### Crystals of four elements screened for bulk modulus

Goal: find, among 8 crystals of four elements, a crystal whose bulk modulus is within 2 GPa of 28 GPa. The bulk modulus of each candidate is calculated separately with PET-MAD-S 1.6 in UPET. The table below lists the mean nearest-neighbour distance of every candidate, taken from earlier calculations.

| candidate | mean nearest-neighbour distance (Å) |
|---|---|
| Al10Sb5As4P (P1) | 2.5049 |
| Al2Ga2InAs5 (Cm) | 2.4694 |
| Na4MgTe2Br2 (I4/mmm) | 2.8341 |
| Ca3Zr3In2N2 (P-4m2) | 2.4891 |
| Ti2Al12WMo (I4/mmm) | 2.6684 |
| TiTa2NbC4 (C2/m) | 2.1972 |
| Zn3Be2Se4S (I-4m2) | 2.3221 |
| AlGa3Sb2As2 (Amm2) | 2.5294 |

Earlier results for crystals of four elements show that those with a larger mean nearest-neighbour distance mostly have a lower bulk modulus. This guides the choice of candidates.

1. For Ti2Al12WMo, the first candidate, the bulk modulus comes out at 116 GPa.
2. Too high. Next is Na4MgTe2Br2, whose mean nearest-neighbour distance is larger at 2.8341 Å. Result: 27 GPa.

This crystal meets the target of 28 GPa, and the search stops here.